We look for the pressure at which MgCdC12 (P6/mmm) has a mean nearest-neighbour distance of 1.610 Å. A deviation of up to 0.005 Å is accepted. The calculations use PBEsol in VASP. Calculations are available only at 0, 5, 10, 15 and 20 GPa.

The search starts at 0 GPa. The result is 1.655 Å.

At this point the value is too high. The relevant fact is that pressure usually brings the atoms closer together. This points to 10 GPa as the next setting. The run gives 1.590 Å.

A linear estimate from the last two runs puts the target near 6.9 GPa. The closest setting that can be used is 5 GPa. The run there gives 1.612 Å.

This is within the tolerance of the target. The search stops here.